In this exercise we look for the pressure at which CaMgTe2Se8 (I-4) has a lattice parameter a of 6.25 Å, within 0.01 Å. The calculations are done with PET-MAD-S 1.6 in UPET 0.3.1. Runs are available only at 0, 2, 4 and 8 GPa, and no intermediate settings may be used.

We begin at 0 GPa and obtain 6.37 Å.

So far the value is too high. Since pressure usually shortens the lattice parameters, the next setting should lie on the side that corrects this, and we therefore try 4 GPa, which gives 6.25 Å.

That is close enough to 6.25 Å to meet the tolerance, and the search is therefore finished.